Finding the strain along a shortest lattice vector under uniaxial stress that gives GaInS2 (single layer) the wanted electron affinity

For GaInS2 (single layer), we want the strain along a shortest lattice vector under uniaxial stress at which its electron affinity equals 4.487 eV within 0.004 eV. Runs with PBE in GPAW settle this. The settings available for the runs were -0.5, 0, +0.5 and +1 %, and no others.

Starting with −0.5 %, we get 4.429 eV. With the first run at an extreme setting and its value too low, every remaining setting lies on one side of it. Of these, we take 0 % next, and it gives 4.458 eV. The straight line through the last two points meets the target at roughly +0.50 %. At +0.5 %, the closest available setting, the result is 4.487 eV. That is close enough to the target of 4.487 eV, and the search stops after three runs.